Matching a target density of states near the Fermi level among films that contain molybdenum

Among 12 films that contain molybdenum, one with a density of states near the Fermi level of 0.48 states/eV per atom, within 0.02 states/eV per atom, was sought. Candidates were calculated one after another with PBE, using the unnamed plane-wave code. The following table lists the mean nearest-neighbour distance of every candidate, as obtained in earlier calculations.

```
candidate	crystal structure	film	mean nearest-neighbour distance (Å)
W2Mo5(001)	C2/m	15.7 Å	2.6625
Ta2Mo3(010)	Fmmm	6.9 Å	2.7200
W5Mo(010)	Cmmm	9.0 Å	2.6902
Ti3Ta2Mo5(010)	–	12 Å, Ta at the surface	2.6799
W2MoSi4Ge2(010)	Imm2	9.8 Å	2.5840
WMoSi2Ge2(100)	Cmmm	4.7 Å	2.6102
TiAl6Mo(010)	C2/m	9.5 Å	2.6660
NbWMo2(010)	Cmm2	9.1 Å	2.7038
MoC(11-20)	WC type	8.7 Å	2.1283
WMoN2(100)	Imm2	4.3 Å	2.0901
WMoSi4(100)	–	9 Å, Mo at the surface	2.5412
Ta3Mo3N4(110)	P4mm	8.6 Å	2.0986
```

Among films that contain molybdenum, a larger mean nearest-neighbour distance had mostly gone with a higher density of states near the Fermi level in earlier results. The choice was guided by this.

For the first candidate, NbWMo2(010), the result was 0.81 states/eV per atom. The value lay above the target, so MoC(11-20), with a smaller mean nearest-neighbour distance (2.1283 Å), followed. It gave 0.47 states/eV per atom. As this crystal met the target of 0.48 states/eV per atom, it was taken as the result of the search.